Our goal is a crystal with a shear modulus of 35.56 GPa, within 0.70 GPa, among 10 crystals that contain tin. With GFN1-xTB in tblite 0.8.0, we calculate one candidate at a time until we find one.

The table below lists the mean nearest-neighbour distance of every candidate, taken from earlier calculations.

| candidate | mean nearest-neighbour distance (Å) |
|---|---|
| SiSn7 (P-43m) | 2.6972 |
| TiSi8SnC10 (Pm) | 1.9237 |
| Si3Sn13 (P3m1) | 2.7221 |
| Si6Ge4SnC (Cm) | 2.3089 |
| Ge3Sn (P-6m2) | 2.4993 |
| Si4Ge3Sn5 (P3m1) | 2.5247 |
| Si3Ge4Sn3 (R3m) | 2.5171 |
| Si5Ge4Sn3 (P3m1) | 2.4901 |
| Ge7Sn3 (Imm2) | 2.4944 |
| Si4GeSn (Imm2) | 2.4545 |

Since earlier results for crystals that contain tin show that those with a larger mean nearest-neighbour distance mostly have a lower shear modulus, we let the mean nearest-neighbour distance guide our choice.

We start with Ge3Sn, whose shear modulus comes out as 25.91 GPa. That falls short of the target, so we move to Si4GeSn, which has a smaller mean nearest-neighbour distance of 2.4545 Å. The calculation gives 33.15 GPa. Since we are below the target, the next candidate should have a smaller mean nearest-neighbour distance. We choose Si6Ge4SnC, whose mean nearest-neighbour distance is 2.3089 Å, and get 36.93 GPa. At this point the search comes to an end without finding the crystal it was meant to find. What we have learned so far, together with the guiding rule, narrows the expected mean nearest-neighbour distance to the range from 2.3089 Å to 2.4545 Å, but no candidate left untried has a value in that range. Of all the crystals computed, Si6Ge4SnC came closest, with 36.93 GPa.